The question is which of 10 films that contain germanium reaches an ionisation energy of 7.43 eV, within 0.10 eV. We answer it by calculating one candidate after the other with HSE06@PBE in GPAW 26.7.0. We did not relax the structures with the same method: that step had already been done with PBEsol. We start from values of band gap that were already calculated for every candidate:

```
candidate        crystal structure             film  band gap (eV)
MgGeN2(100)                 Pna2_1           11.0 Å          2.646
GeSnN2(010)                   Ima2            7.7 Å          2.011
Ge2TeS(010)                     Cm            8.0 Å          1.191
SiGe2(11-20)                  P3m1  4.0 Å, H-capped          2.805
GeS2(110)                    I-42d            7.9 Å          3.027
Zn2GeO4(110)                 I-42d           10.1 Å          3.465
Si3Ge(100)                  Pmn2_1  3.9 Å, H-capped          2.829
GeSnTeSe(11-20)                R3m            6.3 Å          0.701
Si2GeN4(010)                P2_1/m            6.0 Å          2.958
ZnGeO3(11-20)                  R-3            5.0 Å          3.758
```

To choose the next candidate, we use a trend seen in earlier results for films that contain germanium: where the band gap is larger, the ionisation energy is mostly higher as well.

First we calculate GeSnTeSe(11-20) and find 4.70 eV. We fall short of the target, so the next candidate is MgGeN2(100), with a larger band gap of 2.646 eV. Its result is 5.75 eV. This is too low, so we turn to a crystal with a larger band gap: Zn2GeO4(110), whose band gap is 3.465 eV. It gives 9.29 eV. A straight line through the last two results puts the target at a band gap of about 3.035 eV. Among the crystals left, GeS2(110) comes nearest, with 3.027 eV, and it gives 7.38 eV. This is the crystal we were looking for, and the search ends here after four runs.